Results of the mean nearest-neighbour distance search over crystals of two elements

Here is the search for a mean nearest-neighbour distance of 2.1494 Å, within 0.0400 Å, among 13 crystals of two elements. Each candidate was calculated in turn with AM05 in SIESTA 5.4.2. Below is the mean atomic mass of each candidate, which was known beforehand.

| candidate | structure | mean atomic mass (u) |
|---|---|---|
| ScCu | Cmcm | 54.3 |
| Ni2Si | P-62m | 48.5 |
| SrLa | WC type | 113.3 |
| TiNi | WC type | 53.3 |
| AuPt3 | Cu3Au type | 195.6 |
| Si3N4 | P6_3/m | 20.0 |
| PtRu | P4/mmm | 148.1 |
| Ag2F | CdI2 type | 78.2 |
| GeO2 | Pbcn | 34.9 |
| Ge3Sn | P-4m2 | 84.1 |
| HfO2 | I4_1/amd | 70.2 |
| Zn13Fe | C2/m | 64.7 |
| CaGe2 | R-3m | 61.8 |

Earlier results for crystals of two elements show that those with a higher mean atomic mass mostly have a larger mean nearest-neighbour distance as well, so I used that to guide the choice. First up was Ge3Sn, with a result of 2.5507 Å. Since the result was too high, I moved to a crystal with a lower mean atomic mass, Ni2Si (48.5 u), and got 2.3229 Å. The last two results, joined by a straight line, point to a mean atomic mass of about 21.4 u. Among those left, Si3N4 is closest with 20.0 u. Its result was 1.7419 Å. Drawing a straight line through the last two points suggests a mean atomic mass of roughly 40.0 u. The closest remaining candidate is GeO2, at 34.9 u, which gave 1.8920 Å. Unfortunately, the search ended without finding it. What the results and the search rule point to is a mean atomic mass between 34.9 u and 48.5 u, and there is no untested candidate left in that range. The closest value was that of Ni2Si, at 2.3229 Å.